Exercise: find the share of In replaced by Cd for which the lattice parameter b of AlIn5Sb6 (Cm) equals 4.6571 Å to within 0.0010 Å. We use PW91, as implemented in SIESTA. The calculations are limited to the settings 0, 6.67, 10 and 20 %.

At 0 %, the calculation gives 4.6592 Å. The first setting lies at the end of the range. Its value is too high. So the search continues on the one side that is left, with 10 %. This gives 4.6376 Å. The target lies between the results at 0 % and 10 %. So we try 6.67 %, which lies between them. It gives 4.6536 Å. The settings 0 % and 6.67 % are neighbours. The target 4.6571 Å lies between their results. Neither result is within the tolerance, however. The closer of the two is 0 %, with 4.6592 Å. A straight line between the two results reaches the target at about 2.5 %.

The table that follows repeats each run described above. The runs are given in the order in which they were made.

| share replaced (%) | b (Å) |
|---|---|
| 0 | 4.6592 |
| 10 | 4.6376 |
| 6.67 | 4.6536 |